**Picking one of the crystals with the rock-salt structure that contain oxygen by its elastic constant C12**

Which of 8 crystals with the rock-salt structure that contain oxygen has an elastic constant C12 of 100.6 GPa, within 3.0 GPa? We calculate the elastic constant C12 with PBE in GPAW, one candidate at a time. From earlier calculations, each candidate has a known mean nearest-neighbour distance. The table collects them.

| candidate | mean nearest-neighbour distance (Å) |
|---|---|
| MgO | 2.1268 |
| CdO | 2.3808 |
| BaO | 2.8003 |
| ZnO | 2.1631 |
| SnO | 2.5554 |
| SrO | 2.6019 |
| CaO | 2.4194 |
| HgO | 2.4644 |

Earlier results for crystals with the rock-salt structure that contain oxygen show that those with a larger mean nearest-neighbour distance mostly have a lower elastic constant C12. We use this to guide the choice.

First candidate: BaO. Its elastic constant C12 is 42.9 GPa. The result is too low. We move to a smaller mean nearest-neighbour distance and take CaO (2.4194 Å). It gives 57.2 GPa. That is too low. So next we pick a crystal with a smaller mean nearest-neighbour distance: ZnO, at 2.1631 Å. It gives 139.9 GPa. We are above the target. So we look for a larger mean nearest-neighbour distance. CdO, at 2.3808 Å, gives 101.2 GPa. So the search ends here, after four runs. This is the crystal we wanted.